## Films with (001) faces that contain oxygen: identification of a crystal with a specified electron affinity

Which of 15 films with (001) faces that contain oxygen has an electron affinity of 2.63 eV within 0.20 eV? To answer this, the electron affinity was calculated candidate by candidate using PBE0@PBE in GPAW 26.7.0. Atomic positions and cell parameters were taken from earlier relaxations with r2SCAN.

The table below lists the band gap of each candidate as known from earlier calculations.

| candidate | crystal structure | film | band gap (eV) |
|---|---|---|---|
| CsClO4(001) | F-43m | 16.2 Å | 8.1 |
| HfO2(001) | Pbca | 10.1 Å | 6.2 |
| TaNO(001) | P2_1/c | 7.7 Å | 3.9 |
| AgReO4(001) | I4_1/a | 8.7 Å | 4.5 |
| SnO2(001) | P4_2/mnm | 6.4 Å | 3.2 |
| Hf2N2O(001) | C2/c | 7.2 Å | 5.0 |
| HfMoN2O2(001) | C2/m | 13.0 Å | 3.2 |
| HfSnO4(001) | P2_1/c | 8.0 Å | 4.9 |
| LaLuO3(001) | P2_1/m | 13.3 Å | 4.9 |
| MgO(001) | rock salt | 12.6 Å | 5.9 |
| NaIO4(001) | I4_1/a | 8.8 Å | 5.2 |
| ZnSi2SnO6(001) | C2/c | 7.7 Å | 5.0 |
| SiO2(001) | C2/c | 13.7 Å | 4.8 |
| MgGeO2(001) | Pnma | 15.1 Å | 3.0 |
| YNbO4(001) | P2/c | 7.9 Å | 6.4 |

Earlier results for films with (001) faces that contain oxygen show that those with a larger band gap mostly have a smaller electron affinity. This trend guided the choice of candidates. The calculation for CsClO4(001), taken first, yields 0.68 eV. Too low. Moving to a smaller band gap, the next candidate is YNbO4(001) (6.4 eV), which yields 2.41 eV. A straight line through the last two points reaches the target at a band gap of about 6.2 eV. Among the candidates not yet calculated, HfO2(001) (6.2 eV) is closest and yields 2.62 eV. With this result within the tolerance, the search is complete. It required three runs.